At which biaxial strain in the (001) plane does the volume per atom of FePt (P4/mmm) reach 14.025 Å³, within 0.010 Å³? We answer this with r2SCAN+rVV10 calculations in VASP. The calculations can be set up for the following settings and no others: -0.8, 0, +0.8 and +1.6 %.

Starting at 0 % gives 13.837 Å³.

So far the result is too low. We know that stretching a crystal usually gives it more volume. This points to +0.8 % as the next setting, which gives 13.931 Å³.

From the last two runs, a linear estimate gives roughly +1.60 %. The nearest setting is +1.6 %, with a result of 14.021 Å³.

The deviation from the target of 14.025 Å³ is within the tolerance, so no further runs are needed.